The question here concerns Cu2HgSiS4 (I-42m): for what share of S replaced by Se is its Young's modulus equal to 72.04 GPa, within 0.70 GPa? I address it with PBEsol, as implemented in the unnamed plane-wave code. Calculations are available only at the following settings: 0, 25, 50, 75 and 100 %.

The first run, at 75 %, gives 70.22 GPa.

This is too low. Since one run does not tell me in which direction to move, I made a second run at 100 %, which gives 67.14 GPa.

From the last two runs, a linear estimate puts the target at roughly 60 %. At 50 %, the nearest available setting, the result is 72.26 GPa.

With this result inside the tolerance, no further runs are needed. The search took three runs.

All of the runs discussed so far appear in the table that follows, in the order in which I performed them.

| share replaced (%) | Young's modulus (GPa) |
|---|---|
| 75 | 70.22 |
| 100 | 67.14 |
| 50 | 72.26 |